I looked for the share of Te replaced by S at which the lattice parameter c of AgInTe2 (I-42d) reaches 11.52 Å, within 0.07 Å, by calculating it with PBEsol in VASP. Only 0, 25, 50, 75 and 100 % can be used as settings.

The first run, at 0 %, gives 12.77 Å. First run: an extreme setting, and the value is too high. There is nothing further out in that direction, so the search moves the other way. 25 % gives 12.39 Å. Drawing a straight line through the two most recent results puts the target at roughly 82 %. The nearest setting I can use is 75 %. It gives 11.67 Å. The last step went in the right direction but not far enough, so I continued to 100 %. It gives 11.34 Å. No available setting meets the tolerance. The target of 11.52 Å lies between the results for 75 % and 100 %, which are neighbouring settings, but neither is close enough. The closer of the two is 75 %, with 11.67 Å. A straight line between the two results reaches the target at about 86 %.